# Selection among strontium-doped crystals by change in volume per atom

Candidates: 14 strontium-doped crystals. The change in volume per atom of each is calculated in turn with r2SCAN in the unnamed plane-wave code until one reaches 1.095 % within 0.200 %.

For each candidate, distance to the site's neighbours is already available from earlier calculations:

```
candidate	crystal structure	defect	mean distance to neighbours (Å)
WN	WC type	Sr-doped, cell of 36 atoms	2.3974
LaZn	CsCl type	Sr-doped, cell of 32 atoms	3.3058
MoN	P6_3/mmc	Sr-doped, cell of 32 atoms	2.3777
BaNb4O6	P4/mmm	Sr-doped, cell of 44 atoms	2.8827
Ba2ZrRuO6	P4/mmm	Sr-doped, cell of 40 atoms	2.8699
LaYO3	R32	Sr-doped, cell of 30 atoms	2.5358
K2PdCl4	P4/mmm	Sr-doped, cell of 28 atoms	3.0460
Y2Si2O7	C2/m	Sr-doped, cell of 33 atoms	2.5284
MoP	WC type	Sr-doped, cell of 36 atoms	2.6586
LaNiO3	R-3c	Sr-doped, cell of 40 atoms	2.6750
Y3Sc4N7	R3m	Sr-doped, cell of 42 atoms	2.5267
ScPdSb	half-Heusler	Sr-doped, cell of 24 atoms	2.9051
K2NbSbO6	Pmm2	Sr-doped, cell of 40 atoms	2.7768
BaPtSi3	I4mm	Sr-doped, cell of 25 atoms	3.3414
```

Guide for strontium-doped crystals: a larger distance to the site's neighbours mostly means a smaller change in volume per atom, according to earlier results.

Starting with Sr-doped K2PdCl4, the calculated change in volume per atom is -2.299 %. The result is below the target, so the next candidate has a smaller distance to the site's neighbours: Sr-doped Y3Sc4N7, at 2.5267 Å. It gives 1.022 %. Result accepted: Sr-doped Y3Sc4N7, with 1.022 %. This meets the target of 1.095 % after two runs.